**Tuning the mean nearest-neighbour distance of BaSb2O6 (P-31m) by biaxial strain in the (0001) plane**

The question is at which biaxial strain in the (0001) plane the mean nearest-neighbour distance of BaSb2O6 (P-31m) reaches 2.0979 Å, within 0.0010 Å. I answer it with r2SCAN calculations in the unnamed code. My calculations are restricted to the settings -1.2, 0, +1.2 and +2.4 %, so I cannot evaluate any value in between.

The first run, at 0 %, gives 2.0779 Å. So far the value is too low. It is known that stretching a crystal usually moves its atoms apart. I therefore choose +1.2 % as the next setting and obtain 2.0877 Å. From a straight line through the last two results, I expect the target near +2.4 %. At +2.4 %, the nearest setting I can use, the result is 2.0980 Å. This is close enough to 2.0979 Å, so no further run is needed.